Selection of a crystal by bulk modulus from crystals that contain titanium

The question is which of 16 crystals that contain titanium has a bulk modulus of 164 GPa, within 6 GPa. The bulk modulus is calculated with PET-OMat-S in UPET 0.3.1, one candidate at a time.

Earlier calculations give the mean nearest-neighbour distance for each candidate, as shown below.

| candidate | structure | mean nearest-neighbour distance (Å) |
|---|---|---|
| Hf2TiTaO8 | Pmmm | 2.037 |
| TiRuS4 | Cmmm | 2.358 |
| TiZnNi2 | Pmmm | 2.556 |
| Ti4TeSe2S5 | Cm | 2.459 |
| ZrHf2Ti3C2N4 | Amm2 | 2.166 |
| TiAgPt2 | P4/mmm | 2.806 |
| TiGa2Ag | P4/mmm | 2.822 |
| TiAlCu | I4mm | 2.613 |
| TiMnO4 | Cmmm | 1.932 |
| ZrHfTi2Si4Ge4 | P2 | 2.619 |
| TiAlCN | P4/mmm | 2.112 |
| TiTa2NbO8 | Cmmm | 2.027 |
| TiNbSi2 | Pmm2 | 2.608 |
| TiVSi4 | Amm2 | 2.479 |
| Ti3VAl6Ni2 | P2/m | 2.567 |
| Ti2SiC | Pmn2_1 | 2.182 |

In earlier results for crystals that contain titanium, the bulk modulus mostly falls as the mean nearest-neighbour distance rises, and this relation guided which candidate came next.

Starting with TiMnO4, the calculation gives a bulk modulus of 200 GPa. The result lies above the target, and the search moves to a larger mean nearest-neighbour distance. For TiAlCN (2.112 Å) the calculation yields 244 GPa. Against the general tendency, TiAlCN lies further from the target, indicating that other factors besides the mean nearest-neighbour distance play a part. As the value is above the target, TiVSi4 is chosen next for its larger mean nearest-neighbour distance of 2.479 Å, and it gives 142 GPa. According to a linear estimate, the target corresponds to a mean nearest-neighbour distance of about 2.400 Å. The candidate closest to this among those left is TiRuS4 (2.358 Å), with a result of 94 GPa. For TiRuS4, the value went in the opposite direction to that expected, so the mean nearest-neighbour distance alone does not determine the outcome. Since the value falls short of the target, the next candidate is ZrHf2Ti3C2N4, whose mean nearest-neighbour distance is smaller at 2.166 Å. Its result is 245 GPa. Drawing a straight line through the last two points suggests a mean nearest-neighbour distance of roughly 2.269 Å, and Ti2SiC, at 2.182 Å, is the closest candidate left. Its value is 160 GPa. Its result meets the target of 164 GPa within the tolerance, which identifies it as the crystal sought.